Searching films that contain germanium for a wanted surface energy

Question: which of these 11 films that contain germanium reaches a surface energy of 0.4 J/m², within 0.1 J/m²? We answer it with r2SCAN in VASP, one candidate per run. Here is the mean nearest-neighbour distance for each candidate, taken from earlier calculations.

```
candidate	crystal structure	film	mean nearest-neighbour distance (Å)
ZrTiSi3Ge(100)	C2	6.5 Å	2.53
CdCu2GeSe4(100)	I-42m	8.6 Å	2.36
Si3Ge2C(11-20)	P3m1	7.3 Å	2.13
Li2GePbS4(100)	I-42m	9.7 Å	2.37
Ge2SnTe2Se(11-20)	P3m1	6.3 Å	2.64
LaNi2Ge2(100)	I4/mmm	8.3 Å	2.45
WMoSi3Ge(010)	Amm2	6.8 Å	2.54
GeSnO4(010)	Cmmm	10.0 Å	1.93
Si2GeN4(010)	P2_1/m	4.4 Å	1.69
Ge2BiSbTe5(010)	Cm	12.1 Å	2.79
Ge4SnTe4Se(11-20)	R3m	4.2 Å	2.73
```

This rule holds for films that contain germanium in earlier results: if the mean nearest-neighbour distance is larger, the surface energy is mostly lower. It guides the search.

Candidate 1 is Ge4SnTe4Se(11-20). We get a surface energy of 0.2 J/m². The value is below the target. So the next crystal should have a smaller mean nearest-neighbour distance. Ge2SnTe2Se(11-20) has 2.64 Å, and it gives 0.4 J/m². Ge2SnTe2Se(11-20) meets the target with 0.4 J/m². We needed two runs in total.